### Mean nearest-neighbour distance of Al2O3 (R-3c) as a function of share of Al replaced by Ga

At what share of Al replaced by Ga does the mean nearest-neighbour distance of Al2O3 (R-3c) reach 1.8629 Å, within 0.0030 Å? Calculations with PET-OMAD-S in UPET 0.3.1 are used to answer this. Calculations are available only at 0, 25, 50, 75 and 100 %.

At 75 %, the first run yields 1.9078 Å. This exceeds the target. A second run at 100 % is needed to find the direction, and it gives 1.9315 Å. A straight line through the two latest runs meets the target at roughly 28 %. The next run is therefore at 25 %, the nearest available setting, giving 1.8736 Å. A straight line through the last two runs reaches the target at about 11 %. The nearest available setting is 0 %, which gives 1.8625 Å. The result lies within the tolerance, so the search stops here.